HSE06@PBE calculations in GPAW 26.7.0, one candidate at a time, are used to find which of 11 films with (010) faces that contain germanium has an ionisation energy of 4.7 eV to within 0.2 eV. The calculations used structures previously relaxed with PBE. Each candidate's band gap is already known from earlier calculations, as listed below.

```json
[
  {"candidate": "Ge2SnTe2S(010)", "crystal structure": "Cm", "film": "6.3 Å", "band gap (eV)": 0.938},
  {"candidate": "Ba6SiGeI4(010)", "crystal structure": "Fdd2", "film": "7.1 Å", "band gap (eV)": 0.969},
  {"candidate": "SiGeN2O(010)", "crystal structure": "Cc", "film": "8.6 Å", "band gap (eV)": 3.607},
  {"candidate": "Ge5Te4S(010)", "crystal structure": "Cm", "film": "6.2 Å", "band gap (eV)": 1.078},
  {"candidate": "SiGe(010)", "crystal structure": "Pmm2", "film": "21.8 Å, H-capped", "band gap (eV)": 1.357},
  {"candidate": "SiGe2Sn3C6(010)", "crystal structure": "Cm", "film": "15.3 Å", "band gap (eV)": 1.203},
  {"candidate": "Si2GeN4(010)", "crystal structure": "P2_1/m", "film": "4.5 Å", "band gap (eV)": 1.765},
  {"candidate": "Si3GeO8(010)", "crystal structure": "Immm", "film": "9.1 Å", "band gap (eV)": 4.799},
  {"candidate": "Si7Ge(010)", "crystal structure": "Cmm2", "film": "9.5 Å, H-capped", "band gap (eV)": 1.306},
  {"candidate": "K2Au2GeSe4(010)", "crystal structure": "–", "film": "10 Å, Se at the surface", "band gap (eV)": 2.253},
  {"candidate": "Ga2SiGeO7(010)", "crystal structure": "Cm", "film": "12.2 Å", "band gap (eV)": 3.606}
]
```

Earlier results for films with (010) faces that contain germanium show that those with a larger band gap mostly have a higher ionisation energy. This guides the choice of the next candidate.

First candidate: SiGeN2O(010), ionisation energy 7.5 eV. The result is too high. Moving to a smaller band gap, Si2GeN4(010) at 1.765 eV gives 6.8 eV. Above target. Next is Ba6SiGeI4(010), with a smaller band gap of 0.969 eV: 2.8 eV. Linear estimate: target near band gap 1.347 eV. SiGe(010), at 1.357 eV, is closest among those left and gives 4.8 eV. This crystal is the one that was looked for, and the search ends.